# Which biaxial strain in the (001) plane brings ZrHfO4 (P-4m2) to the wanted band gap

I searched for the biaxial strain in the (001) plane at which the band gap of ZrHfO4 (P-4m2) is 6.907 eV, give or take 0.030 eV, using GLLB-SC in GPAW. Relaxation of the structures was done earlier, with PBE. Only -1, 0, +1 and +2 % are available as settings for these runs.

At 0 %, the first result was 7.397 eV. Too high, but with only one run I couldn't tell which way to move. A second run at −1 % gave 7.562 eV. The step moved away from the target, so the next run was at +1 %, on the other side, giving 7.141 eV. Drawing a straight line through the last two results puts the target near +2.1 %, so I went to the closest setting, +2 %, and got 6.889 eV. Since that falls inside the tolerance, no further runs were needed. In total it took four runs.